## Setting the volume per atom of Si3Ge (P3m1) by adjusting the strain along [0001] under uniaxial stress

This page records a search for the strain along [0001] under uniaxial stress at which the volume per atom of Si3Ge (P3m1) comes to 20.43 Å³, with a tolerance of 0.02 Å³. All runs use Tersoff in LAMMPS. The set of possible runs is fixed: -1.6, -0.8, 0, +0.8 and +1.6 %.

Starting at 0 %, the result is 20.64 Å³. So far the result is too high, and we know that stretching a crystal usually gives it more volume. That points to -1.6 % as the next setting. It gives 20.44 Å³. This meets the target of 20.43 Å³ within the tolerance, so no further runs are needed.